The aim was to find which of 11 films with (10-10) faces had a maximum atomic spin moment of 1.80 μB, within 0.09 μB. The maximum atomic spin moment was calculated with PBEsol in VASP, one candidate at a time.

The mean nearest-neighbour distance of each candidate was known from earlier calculations and is listed in the table below.

| candidate | crystal structure | film | mean nearest-neighbour distance (Å) |
|---|---|---|---|
| CrFeSb2(10-10) | P-3m1 | 10.2 Å | 2.563 |
| CoPd(10-10) | R-3m | 3.8 Å | 2.448 |
| Cs2ScCoBr6(10-10) | P-3m1 | 19.7 Å | 2.813 |
| Mg2Zn3CuO6(10-10) | – | 10 Å, Cu at the surface | 1.977 |
| FeNi(10-10) | R-3m | 3.6 Å | 2.379 |
| Nb4V2C3(10-10) | – | 8 Å, V at the surface | 2.095 |
| CoAg(10-10) | R-3m | 4.6 Å | 2.412 |
| CoCuSn2(10-10) | P-3m1 | 3.4 Å | 2.504 |
| FePd(10-10) | NiAs type | 7.0 Å | 2.539 |
| MnPdGe(10-10) | P-62m | 10.2 Å | 2.534 |
| Mg4NiO5(10-10) | – | 14 Å, Ni at the surface | 1.921 |

Earlier results for films with (10-10) faces had shown that those with a larger mean nearest-neighbour distance mostly had a larger maximum atomic spin moment. This guided the choice of candidates.

1. Calculation began with CoCuSn2(10-10), whose maximum atomic spin moment came out at 0.67 μB.
2. The result fell short of the target, and Cs2ScCoBr6(10-10), whose mean nearest-neighbour distance was 2.813 Å, was chosen for its larger mean nearest-neighbour distance. It gave 1.86 μB.

With this result, the crystal that had been sought was found after two runs.